## Tuning the mean nearest-neighbour distance of Cs2Pb2I3Br3 (Pmmm) by pressure

This memo records a search for the pressure at which Cs2Pb2I3Br3 (Pmmm) reaches a mean nearest-neighbour distance of 3.259 Å, give or take 0.004 Å. All runs use r2SCAN in the unnamed plane-wave code. Only the following settings can be run: 0, 0.5, 1 and 2 GPa.

At 2 GPa the result is 3.192 Å.

It is known that pressure usually brings the atoms closer together. The value I have is too low, so I stepped to 0.5 GPa on the appropriate side and obtained 3.256 Å.

That meets the target within tolerance. I ended the search after two runs.